# K2TaNbO6 (P4/mmm): minimum direct gap as a function of pressure

Which pressure gives K2TaNbO6 (P4/mmm) a minimum direct gap of 3.97 eV? The tolerance is 0.01 eV. Runs with HSE06@PBE in GPAW settle this. These calculations start from structures relaxed with PBE. Each run must use one of the settings 0, 5, 10 and 15 GPa.

At 0 GPa the result is 3.77 eV.
The opening run used the extreme setting at one end. Its value lay below the target. The remaining candidates all lie on one side of it. Of these, 5 GPa comes next. It yields 3.84 eV.
A straight line through the last two runs reaches the target at about 14.3 GPa. The nearest available setting is 15 GPa. It gives 3.96 eV.
The tolerance is met. The search is complete after three runs.